Workflow record: density of Sb (bcc) controlled by pressure

At which pressure would the density of Sb (bcc) come to 7.79 g/cm³, within 0.02 g/cm³? This was determined by PBEsol+SOC calculations in Quantum ESPRESSO 7.5. The workflow allowed runs at 0, 1, 2 and 4 GPa and at no other settings.

The search began at 4 GPa, which gave 8.18 g/cm³. Because pressure raises the density, a result that was too high indicated which side to search next. The workflow ran 2 GPa and obtained 7.99 g/cm³. From the last two runs, a linear estimate placed the target near -0.1 GPa. The nearest available setting, 0 GPa, gave 7.78 g/cm³. This was within the tolerance of the target, and the search ended after three runs.